### Setting the surface energy of SnAs (rock salt) by adjusting the thickness of a film with (110) faces

For SnAs (rock salt), I determine with PET-OMat-S calculations in UPET the thickness of a film with (110) faces at which the surface energy comes to 0.393 J/m² within 0.003 J/m². Calculations were feasible at 4, 8.1, 12.1 and 16.2 Å and at no other setting.

I start at 12.1 Å and obtain 0.385 J/m². The value so far falls short of the target. To find the right direction, I make a second run at 8.1 Å and find 0.351 J/m².

Since the last step went the wrong way, I run at 16.2 Å on the other side and find 0.393 J/m². This matches the target of 0.393 J/m² within the tolerance, so I stopped the search after three runs.